# Finding the shear strain between [001] and [110] that gives NaNbO3 (P4mm) a chosen mean nearest-neighbour distance

For NaNbO3 (P4mm), the mean nearest-neighbour distance is to reach 2.005 Å, within 0.002 Å. The shear strain between [001] and [110] needed for this is found with LDA calculations in VASP. The calculations cover only the settings 0, +1.8, +3.6 and +5.4 %.

The first run, at 0 %, gives 2.024 Å.
Too high a result at the end of the range leaves only one direction open. The first run gave such a result. The next run therefore uses +1.8 %. It yields 2.004 Å.
The result is close enough to the target. The search took two runs.